**Pressure and the mean nearest-neighbour distance of Ti2HgN2 (P4mm): locating a target value**

The task is to find the pressure at which Ti2HgN2 (P4mm) has a mean nearest-neighbour distance of 1.9840 Å. A deviation of 0.0030 Å is allowed. Each run is a calculation with PET-OMAD-S, done in UPET. Calculations are available only at 0, 5, 10 and 15 GPa.

The first setting is 0 GPa. The value there is 2.0490 Å. We have a value that is too high. It is known that pressure usually brings the atoms closer together. This points to 10 GPa as the next setting. That run gives 1.9995 Å. The last two runs define a straight line. On it, the target lies at roughly 13.1 GPa. The closest setting we can use is 15 GPa, which gives 1.9832 Å. That is within the tolerance, and no further run is needed.